At what thickness of a film with (110) faces does the mean nearest-neighbour distance of Mo (bcc) come to 2.6493 Å, within a tolerance of 0.0002 Å? This is settled by calculations at the PET-OMAD-S level in UPET 0.3.1. Calculations are, however, available only at 6.7, 11.2, 15.7 and 20.1 Å, so the answer must be drawn from these settings alone.

The first run, at 6.7 Å, gives 2.6488 Å. 15.7 Å is taken next, because the first run, made at the outermost setting, returned a value that was too low and so left only one direction open. The value at 15.7 Å is 2.6655 Å. The results at 6.7 Å and 15.7 Å fall on either side of the target. A run at the intermediate setting 11.2 Å gives 2.6494 Å. The result lies within the tolerance, so no further runs are needed.